### Screening crystals of three elements by volume per atom

The question is which of 12 crystals of three elements has a volume per atom of 12.15 Å³, within 0.70 Å³. The volume per atom is calculated with MACE-MPA-0 in MACE 0.3.16, one candidate at a time. The mean atomic masses of all candidates are known in advance. They are shown below.

| candidate | structure | mean atomic mass (u) |
|---|---|---|
| ZrTiO4 | P2_1 | 33.8 |
| Ti4Co7Ge6 | Im-3m | 61.2 |
| LaCrSi | P4/nmm | 73.0 |
| Ba3Ga2O6 | I4/mmm | 58.9 |
| Na3Li3Sb2 | P3m1 | 41.7 |
| Lu2GeTe | I-42d | 137.5 |
| La2Si2O7 | C2/m | 40.5 |
| MnRhP4 | P2/m | 47.0 |
| LaBO3 | P2_1/m | 39.5 |
| Ca3GeS | Imma | 45.0 |
| NbRu3O8 | R-3 | 43.7 |
| Li8CoO6 | P6_3cm | 14.0 |

Earlier results for crystals of three elements show a trend. Those with a higher mean atomic mass mostly have a larger volume per atom. This trend guides the choice of candidates.

For Lu2GeTe, the first candidate, the volume per atom is 35.51 Å³. The result is above the target. The next candidate should have a lower mean atomic mass. That is MnRhP4, at 47.0 u, which gives 13.96 Å³. The linear estimate for the mean atomic mass is about 39.4 u. Of the remaining crystals, LaBO3 is closest, at 39.5 u. The value is 13.27 Å³. A linear estimate from the last two results points to a mean atomic mass near 27.3 u. The closest remaining candidate is ZrTiO4 (33.8 u). Its result is 11.12 Å³. Result: none found. The mean atomic mass sought lies between 33.8 u and 39.5 u, judging by the search rule and the data gathered. Every candidate inside that window has already been tried. The best result belongs to ZrTiO4, at 11.12 Å³.